### Tuning the density of ZnAg6Si (Pmm2) by biaxial strain in the (001) plane

The task is to find the biaxial strain in the (001) plane that brings the density of ZnAg6Si (Pmm2) to 9.29 g/cm³ within 0.01 g/cm³. To this end, calculations were performed with WC in SIESTA. Runs are possible at 0, +0.75, +1.5 and +2.25 % and at no other settings.

The initial run was made at 0 % and produced 9.45 g/cm³. The value obtained so far is too high. Since stretching a crystal usually lowers its density, the next run was made at +0.75 %, which gives 9.39 g/cm³. A linear estimate from the last two results places the target at about +2.00 %. The run was made at +2.25 %, the closest setting available, and yielded 9.25 g/cm³. On a straight-line estimate through the last two results, the target lies at about +1.82 %. The next run was therefore made at +1.5 %, the nearest possible setting, and gave 9.31 g/cm³. Although the target of 9.29 g/cm³ lies between the results of the neighbouring settings +1.5 % and +2.25 %, neither result is within the tolerance, and the search concludes here. The closest is +1.5 %, with 9.31 g/cm³. A linear estimate between the two results puts the target near +1.75 %.